The search covers 14 crystals that contain lead for a band gap of 0.780 eV ± 0.100 eV. Each candidate is calculated separately with vdW-DF-cx in SIESTA. The table gives the known mean atomic mass of every candidate.

| candidate | structure | mean atomic mass (u) |
|---|---|---|
| NbRhPb | half-Heusler | 134.3 |
| CaPbPI | Pmm2 | 101.3 |
| RuPbSe4 | Cmmm | 104.0 |
| ZrTiPb2O6 | Pmm2 | 64.9 |
| Hg2Pb3S5 | C2/m | 118.3 |
| Pb2PH | P3m1 | 111.6 |
| CsPbF3 | R3c | 79.4 |
| CsPbF3 | I4/mcm | 79.4 |
| ZrHfPb2O6 | I4mm | 78.0 |
| ZnPb2Te3 | P-3m1 | 143.8 |
| HgPbTe2 | R-3m | 165.7 |
| ZrSnPb2O6 | I4mm | 72.0 |
| ZrSn2Pb3O9 | Pmm2 | 72.9 |
| ZrTiPb2O6 | R3m | 64.9 |

Earlier results for crystals that contain lead show that those with a higher mean atomic mass mostly have a smaller band gap. This guides the choice of the next candidate.

The first candidate is CsPbF3 (R3c), with a band gap of 3.369 eV.

ZnPb2Te3 follows, chosen for its higher mean atomic mass of 143.8 u. Result: 0.000 eV.

Linear estimate: mean atomic mass near 128.9 u. The nearest remaining candidate, NbRhPb at 134.3 u, gives 0.748 eV.

With this result inside the tolerance, this crystal is the answer. The search ends.